At which strain along [11-20] under uniaxial stress does the volume per atom of ZnS (wurtzite) reach 19.713 Å³, within 0.010 Å³? PET-MAD-S 1.6 calculations in UPET answer this. Calculations are available only at -1.2, 0, +1.2 and +2.4 %.

The first run, at 0 %, gives 19.611 Å³. The value so far is too low. Since stretching a crystal usually gives it more volume, the next run uses +1.2 %, which gives 19.707 Å³. The value falls within the tolerance, and no further runs are needed.